Using CHGNet 0.3.0 in the chgnet package, I searched for the biaxial strain in the (001) plane that brings the mean nearest-neighbour distance of Ga2SbAs (Pmm2) to 2.5501 Å, within 0.0008 Å. The settings are limited to -2, -1, 0, +1 and +2 %, so any run has to use one of them.

My first run was at 0 %. It gave 2.5598 Å.
At this point the result was too high. It is known that stretching a crystal usually moves its atoms apart, and that told me which side to search on. The next setting was −1 %, with a result of 2.5559 Å.
A linear estimate from the last two runs points to about −2.5 %. I used −2 %, the closest available setting, and it gave 2.5504 Å.
Since this lies within the tolerance, no further runs were needed. The search took three runs in total.

All runs mentioned so far are listed below in the order in which they were run.

```json
[
  {"strain (%)": 0, "mean nearest-neighbour distance (Å)": 2.5598},
  {"strain (%)": -1, "mean nearest-neighbour distance (Å)": 2.5559},
  {"strain (%)": -2, "mean nearest-neighbour distance (Å)": 2.5504}
]
```